The aim is to find the strain along [1-100] under uniaxial stress at which the maximum zone-centre phonon frequency without LO shift of SrGa2 (P6/mmm) reaches 176.3 cm⁻¹, within 0.5 cm⁻¹. Calculations with MACE-MPA-0 in MACE 0.3.16 are used to answer this. Only the settings 0, +1.5, +3 and +4.5 % were available for the runs.

A first calculation at 0 % returns 185.7 cm⁻¹. The opening run sat at one end of the available settings, and the value it produced was too high. The remaining candidates all lie on one side, so +3 % comes next. Its result is 178.9 cm⁻¹. A straight line through the last two runs reaches the target at about +4.1 %. The nearest available setting is +4.5 %, which gives 176.6 cm⁻¹. The result lies within the tolerance, and the search is complete after three runs.